**The band gap across crystals that contain lead and the choice of a candidate**

Which of 13 crystals that contain lead has a band gap of 5.0 eV, to within 0.2 eV? To answer this, the band gap is calculated candidate by candidate with HSE06@PBE, using GPAW. Before these calculations, the crystal structures had been relaxed with PBE. For every candidate the mean atomic mass is known in advance, and it is given in the table below.

```
candidate     structure  mean atomic mass (u)
MgSnPb4Se6         P2/m                120.47
Si2SnPbO8          Pmmm                 42.51
CsPbIF2            Pmmm                101.00
MgZn5Pb2Te8        P3m1                111.65
SnPb2SeS2            Cm                112.70
MgMoPb2O6         Fm-3m                 63.06
SrSn2PbO6        P4/mmm                 62.82
PbBrF            P4/nmm                102.03
SiGePbN4             Pm                 51.99
BaPbS2O8         Pmc2_1                 44.72
ZnPb2SeS2          P3m1                103.81
Hf2SiPbO8         I-4m2                 60.02
Cs2CdPbBr5Cl     P4/mmm                102.04
```

Since earlier results for crystals that contain lead show a smaller band gap mostly accompanying a higher mean atomic mass, this relation serves as a guide in the search.

We begin with MgSnPb4Se6, and the calculation gives 0.4 eV. Since the result lies below the target, we turn to a crystal with a lower mean atomic mass, namely BaPbS2O8 at 44.72 u. It gives 5.8 eV. The straight line through the last two results hits the target near 55.94 u in mean atomic mass. Of the crystals left, SiGePbN4 is nearest, with 51.99 u. It comes out at 1.5 eV. With the target set at 5.0 eV, the computed values and the rule behind the search indicate that the crystal sought should have a mean atomic mass somewhere between 44.72 u and 51.99 u. None of the untried candidates lies in that range, so the search ends after three runs. The result that came nearest was 5.8 eV, obtained for BaPbS2O8.